For SnSiO4 (P-42_1m), the aim is to find the biaxial strain in the (001) plane at which the effective hole mass comes to 1.58 mₑ, within 0.01 mₑ, using PBE+D3 calculations in SIESTA 5.4.2. Structural relaxation had already been done with PBE, and the calculations use those structures. Within this work, runs are possible at -0.75, 0, +0.75 and +1.5 % and at no other settings.

Starting at 0 %, the calculation gives 1.63 mₑ.

The value is too high. Which way to move is not yet known from one run, so +0.75 % is tried next and gives 1.64 mₑ.

With the last step in the wrong direction, -0.75 % on the other side comes next, giving 1.59 mₑ.

The tolerance is satisfied at this point, which concludes the search.